Among 11 crystals of space group I-42m, one with an effective hole mass of 0.45 mₑ is sought, within 0.04 mₑ. The candidates are calculated one by one with r2SCAN in the unnamed plane-wave code.

Previously calculated values of the band gap are shown below. Each row is one candidate.

| candidate | band gap (eV) |
|---|---|
| BeAl2SiAs4 | 1.509 |
| SrAl2SnO6 | 1.495 |
| KLaHf2O6 | 4.571 |
| BaNa2SiSe4 | 2.669 |
| GaCd2CuS4 | 0.984 |
| Na4Zn3HgAs4 | 0.427 |
| MgAg2SnS4 | 0.971 |
| ZrHf2SnS8 | 1.315 |
| InCd2AgSe4 | 0.667 |
| LiMg2GaS4 | 3.857 |
| Zr3TiO8 | 3.880 |

Earlier results for crystals of space group I-42m show a trend. Those with a larger band gap mostly have a larger effective hole mass. This trend guides the choice of candidates. Candidate one is Zr3TiO8. Its calculated effective hole mass is 1.71 mₑ. The value exceeds the target. The search moves to a smaller band gap. Na4Zn3HgAs4 has 0.427 eV and gives 0.16 mₑ. By a straight line through the last two results, the target lies near a band gap of 1.073 eV. The next candidate is GaCd2CuS4, with 0.984 eV. It gives 0.64 mₑ. The linear estimate for the band gap is about 0.764 eV. Of the remaining crystals, InCd2AgSe4 is closest, at 0.667 eV. The value is 0.22 mₑ. A straight line through the last two results puts the target at a band gap of about 0.841 eV. Of the crystals left, MgAg2SnS4 comes nearest, with 0.971 eV. It gives 0.47 mₑ. This crystal is the one that was searched for.